Using PBEsol in the unnamed plane-wave code, we determine at which pressure the basal-plane Drude plasma energy of Ag (hcp) comes to 9.204 eV, within 0.004 eV. Keep in mind that runs exist only for 0, 1.5, 3 and 4.5 GPa, so the answer must be one of these settings.

At 0 GPa, the starting point, the result is 9.116 eV. Run one used an extreme setting and fell short of the target. With only one direction left to try, 1.5 GPa came next and gave 9.139 eV. A linear estimate from the last two results puts the target near 5.7 GPa. We run the closest available setting, 4.5 GPa, and obtain 9.205 eV. That result is close enough to the target of 9.204 eV, and no further runs are needed.